Find which of 15 crystals that contain phosphorus has a band gap within 0.10 eV of 3.00 eV. Each candidate is calculated in turn, using r2SCAN in GPAW 26.7.0. All structures were first relaxed using PBEsol.

The mean atomic mass, already known for each candidate, is listed below.

| candidate | structure | mean atomic mass (u) |
|---|---|---|
| GaB2As2P | P3m1 | 45.36 |
| TaNbP2 | P-6m2 | 83.95 |
| ScAlP2 | P3m1 | 33.47 |
| GaAlP2 | Cm | 39.66 |
| Rh2P | antifluorite | 78.93 |
| Ga6PN5 | Cm | 43.28 |
| GaAuAsP | P3m1 | 93.15 |
| LiZnPS4 | I-4 | 33.08 |
| Al3AsP2 | P3m1 | 36.30 |
| Mo2AsPO | P2/m | 62.76 |
| AlGa5P6 | Pm | 46.79 |
| GaIn2P3 | P3m1 | 65.38 |
| TaNb2VAs2P2 | Pmm2 | 78.69 |
| Ca3P2O8 | R-3m | 23.86 |
| AlGa7As5P3 | Pm | 61.41 |

For crystals that contain phosphorus, earlier results show the band gap is mostly smaller where the mean atomic mass is higher. That points the way. Candidate 1 is Mo2AsPO, with a band gap of 0.00 eV. Since the value falls short of the target, we choose a lower mean atomic mass: Ca3P2O8 (23.86 u), which gives 6.33 eV. The value is too high. Moving to a higher mean atomic mass, AlGa7As5P3 (61.41 u) gives 1.53 eV. A straight line through the last two results puts the target at a mean atomic mass of about 49.91 u. Of those left, AlGa5P6 is nearest (46.79 u) and gives 1.89 eV. The value is too low. Moving to a lower mean atomic mass, LiZnPS4 (33.08 u) gives 3.00 eV. We have found the crystal matching 3.00 eV, after five runs.